### Search over share of O replaced by S for a given maximum zone-centre vibration frequency of Na2O (antifluorite)

This section determines, by PET-OMAD-S calculations in UPET 0.3.1, the share of O replaced by S that brings the maximum zone-centre vibration frequency of Na2O (antifluorite) to 262 cm⁻¹ with a tolerance of 5 cm⁻¹. It should be borne in mind that the workflow permits runs at 0, 25, 75 and 100 % alone.

Starting at 100 % yields 237 cm⁻¹. The first run was made at one end of the range of settings, and its value came out too low. Only settings on one side of it therefore remain, so 75 % was run next, giving 263 cm⁻¹. The search therefore stops at 75 %, where the value of 263 cm⁻¹ meets the target of 262 cm⁻¹. In all, two runs were needed. By interpolation between the calculated points, the value would equal 262 cm⁻¹ at roughly 76.0 %.